### Tuning the volume per atom of LaGaO3 (R-3c) through the biaxial strain in the (0001) plane

We want the volume per atom of LaGaO3 (R-3c) to equal 12.60 Å³, within 0.03 Å³. The setting we vary is the biaxial strain in the (0001) plane. Each run is a PBE calculation in VASP 6.6.1. Keep in mind that only a few settings are available. They are -1.2, 0, +1.2 and +2.4 %.

Our starting point is 0 %. There the calculation gives 12.19 Å³.
The current value is too low. Here the physics helps, since stretching a crystal usually gives it more volume. The next setting is therefore +2.4 %. It gives 12.60 Å³.
We have hit the target within the tolerance. The search is over.